Finding the pressure that gives GeSb2Te2Se2 (Imm2) the wanted volume per atom

At what pressure does the volume per atom of GeSb2Te2Se2 (Imm2) come to 29.8 Å³, within 0.1 Å³? This is settled by calculations with UPET 0.3.1 using PET-MAD-S 1.6. Calculations are available only at 0, 0.5, 1 and 2 GPa, so the answer has to be drawn from these settings.

At 0 GPa, the initial calculation yields 30.2 Å³. The result so far was too high, and since pressure lowers the volume per atom, the next run used 0.5 GPa, which gave 29.8 Å³. The result is therefore close enough to the target, and the search concluded after two runs.